At what biaxial strain in the (001) plane does the mean nearest-neighbour distance of Cu2HgSiTe4 (I-42m) come to 2.6124 Å, within 0.0010 Å? This is answered by calculations with MACE-MPA-0, carried out in MACE 0.3.16. Calculations exist at -3.6, -2.4, -1.2 and 0 %. Settings in between were not run.

The search starts at 0 %, where the result is 2.6275 Å.

Because stretching a crystal usually moves its atoms apart, a value that is too high tells us which side to search next. The next setting is -1.2 %, with a result of 2.6211 Å.

The last two runs define a straight line that meets the target at about -2.8 %. The nearest setting available is -2.4 %, where the calculation gives 2.6152 Å.

That moved toward the target without reaching it. Going further, to -3.6 %, gives 2.6097 Å.

The results for -3.6 % and -2.4 % bracket the target of 2.6124 Å. These are neighbouring settings, and neither gives a result inside the tolerance. The best available is -3.6 %, which gives 2.6097 Å. Drawing a straight line between the two results, the target would be reached at about -3.0 %.

For reference, every run mentioned so far is collected in the following table in the order it was carried out.

| strain (%) | mean nearest-neighbour distance (Å) |
|---|---|
| 0 | 2.6275 |
| -1.2 | 2.6211 |
| -2.4 | 2.6152 |
| -3.6 | 2.6097 |